# Finding the share of Ru replaced by Os at which TaRu (Imma) reaches a target lattice parameter b

At which share of Ru replaced by Os does the lattice parameter b of TaRu (Imma) reach 9.211 Å, within 0.002 Å? This question is answered by calculations with r2SCAN in VASP. Only the settings 0, 25, 50, 75 and 100 % can be used in the calculations.

At 50 %, the calculation yields 9.235 Å. This lies above the target. A second run at 75 % is needed to establish the direction, and it gives 9.221 Å. From the last two runs, a linear estimate gives about 93 %. The next run is made at 100 %, the setting closest to it, with the result 9.211 Å. Since this is within the tolerance, the search is complete.